## Crystals that contain yttrium: screening by mean nearest-neighbour distance

Goal: find, among 11 crystals that contain yttrium, a crystal whose mean nearest-neighbour distance is 2.322 Å within 0.040 Å. Calculations use SevenNet-l3i5 in SevenNet, one candidate at a time. Known mean atomic mass for all candidates:

| candidate | structure | mean atomic mass (u) |
|---|---|---|
| YScN2 | P4/mmm | 40 |
| YTaCu8Ag2 | R3m | 83 |
| YSn3 | Cu3Au type | 111 |
| YAs | rock salt | 82 |
| Y2O3 | P-3m1 | 45 |
| LuYAl2O6 | Imm2 | 41 |
| YSc2In2N5 | Cm | 48 |
| Y2SiGeO7 | Cm | 36 |
| YTiO3 | cubic perovskite | 37 |
| YAlCu | P-62m | 60 |
| YScInN3 | Imm2 | 48 |

Earlier results for crystals that contain yttrium show that those with a higher mean atomic mass mostly have a larger mean nearest-neighbour distance. This guides the choice among the candidates. A first calculation on YAlCu returns 2.742 Å. Too high. Next is YTiO3, which has a lower mean atomic mass (37 u), giving 2.108 Å. The two most recent results, joined by a straight line, point to a mean atomic mass of roughly 45 u. Y2O3, with 45 u, is the nearest remaining candidate, and its calculation gave 2.291 Å. This is the crystal we were looking for, so the search stops here.